## Tuning the mean nearest-neighbour distance of Ni2AuIr (Pmmm) by pressure

This workflow looks for the pressure that brings the mean nearest-neighbour distance of Ni2AuIr (Pmmm) to 2.585 Å, allowing a deviation of 0.001 Å, and answers the question with SevenNet-0 calculations in SevenNet 0.13.0. The available settings are 0, 1.5, 3 and 4.5 GPa, and runs at any other setting are not possible.

The search begins at 0 GPa, where the calculation gives 2.596 Å. It is known that pressure usually brings the atoms closer together. With the value so far too high, the workflow continues on the side this indicates and calculates 1.5 GPa, which yields 2.592 Å. A linear estimate based on the last two runs gives about 4.1 GPa, and the run at the nearest available setting, 4.5 GPa, results in 2.585 Å. This result lies within the tolerance around the target of 2.585 Å, so the search stops here after three runs.